At what biaxial strain in the (001) plane does the strain normal to the plane of HfTa3NbC5 (Imm2) come to 0.837 %, within 0.080 %? To answer this, we carried out PBE calculations with VASP 6.6.1. Runs could be performed only at -1.5, -0.75, +0.75 and +1.5 %.

The first run, at +1.5 %, gives -0.815 %. At this point the value is too low. It is known that a crystal that is stretched in a plane usually gets thinner across it. Following this, we chose +0.75 %, which gives -0.414 %.

Fitting a straight line to the last two points gives an estimate of about -1.59 %. The next run is at the nearest available setting, -1.5 %, and gives 0.883 %. This is within the tolerance of the target, and the search ends here.